A crystal with the wanted maximum zone-centre phonon frequency without LO shift among crystals that contain lead

Goal: find a crystal among 14 crystals that contain lead with a maximum zone-centre phonon frequency without LO shift of 600 cm⁻¹ ± 20 cm⁻¹. Each candidate gets its own MACE-MPA-0 run in MACE 0.3.16. From earlier calculations, the bulk modulus of each candidate is already known:

| candidate | bulk modulus (GPa) |
|---|---|
| SnPbO3 (cubic perovskite) | 148 |
| GePb2Se2S (Immm) | 51 |
| CaTa3Pb2O9 (P4/mmm) | 180 |
| MgSnPbSe3 (P3m1) | 50 |
| Ge3Sn4Pb (Pm) | 36 |
| CaAl2PbO6 (P4/mmm) | 129 |
| CaTi2PbO6 (Pmm2) | 78 |
| NbSnPb2O6 (P4/mmm) | 133 |
| Ba2SrPb3O9 (Pm) | 91 |
| CdSnPb4Te6 (P-3m1) | 39 |
| Be3PbO4 (P-62c) | 130 |
| LaInRh2Pb (I4mm) | 79 |
| Si5Sn2Pb (Cmm2) | 56 |
| LiRePb2O6 (Fm-3m) | 79 |

Past results on crystals that contain lead point one way. A higher bulk modulus usually comes with a higher maximum zone-centre phonon frequency without LO shift, and that helps decide what to try. I started with Ge3Sn4Pb, which gives a maximum zone-centre phonon frequency without LO shift of 195 cm⁻¹. The result is below the target, so the next candidate should have a higher bulk modulus. Ba2SrPb3O9 has 91 GPa and comes out at 575 cm⁻¹. Too low. Going to a higher bulk modulus, I picked CaAl2PbO6 (129 GPa), which gives 604 cm⁻¹. This crystal fits the target of 600 cm⁻¹. The search ends here.